Target: an effective hole mass of 0.41 mₑ, within 0.02 mₑ, among 11 crystals that contain silver. Each candidate is calculated separately with HSE06 in VASP 6.6.1. Earlier calculations give the band gap of every candidate, listed below.

```json
[
  {"candidate": "AlAgTe2", "structure": "P-4m2", "band gap (eV)": 1.45},
  {"candidate": "NaGa2AgSe4", "structure": "I-4", "band gap (eV)": 2.07},
  {"candidate": "AgSbSeS", "structure": "R3m", "band gap (eV)": 0.52},
  {"candidate": "GaAgHg2Se3S", "structure": "Cm", "band gap (eV)": 0.73},
  {"candidate": "CdAg2I4", "structure": "I-42m", "band gap (eV)": 2.95},
  {"candidate": "Zn2AlAgSe4", "structure": "I-42m", "band gap (eV)": 2.18},
  {"candidate": "AlGa3Ag4Te8", "structure": "C2", "band gap (eV)": 1.35},
  {"candidate": "Zn4AlGaAg2Se8", "structure": "Amm2", "band gap (eV)": 1.97},
  {"candidate": "TaCuAg2Te4", "structure": "P-42m", "band gap (eV)": 1.89},
  {"candidate": "GaInAg2O4", "structure": "P2/m", "band gap (eV)": 1.70},
  {"candidate": "Ag2HgSiTe3Se", "structure": "Cm", "band gap (eV)": 0.87}
]
```

For crystals that contain silver, previous results show the effective hole mass is mostly larger where the band gap is larger. We use this to pick the next candidate.

Starting with GaAgHg2Se3S, the calculated effective hole mass is 0.23 mₑ. Too low. Going to a larger band gap, I picked AlAgTe2 (1.45 eV), which gives 0.31 mₑ. A linear estimate from the two most recent results suggests a band gap of approximately 2.35 eV. The nearest remaining candidate is Zn2AlAgSe4, with 2.18 eV, which yields 0.41 mₑ. So this crystal is the one, and no further candidates need checking.